**Finding the biaxial strain in the (0001) plane that gives PdSb (NiAs type) the wanted volume per atom**

Using PBEsol in VASP, we look for the biaxial strain in the (0001) plane at which PdSb (NiAs type) reaches a volume per atom of 20.523 Å³, allowing 0.030 Å³ either way. The available settings are 0, +1, +2 and +3 %, and no others can be run.

The first run, at 0 %, gives 20.142 Å³. The value so far is too low. Since stretching a crystal usually gives it more volume, the next setting to try is +2 %, and it gives 20.540 Å³. That lands within the tolerance, so we are done after two runs. Interpolating between the runs, we would expect exactly 20.523 Å³ at about +1.91 %.